# Finding the share of Ti replaced by Sc at which TiSi (Pnma) reaches a target distance to the site's neighbours

At what share of Ti replaced by Sc does TiSi (Pnma) reach a distance to the site's neighbours of 2.6772 Å, within 0.0030 Å? Calculations with MACE-MPA-0 in MACE 0.3.16 can answer that, as follows. Runs can be set up at 0, 6.25, 12.5 and 25 %, but not at any setting other than these.

I started at 25 %, which gives 2.7107 Å. At an end of the range, the first value was too high. There is nothing further out to try, so the search steps inward to 12.5 %, where the value is 2.6823 Å. The direction was right, but the step was too short. At 6.25 % the result is 2.6759 Å. That falls within the tolerance around the target, which ends the search.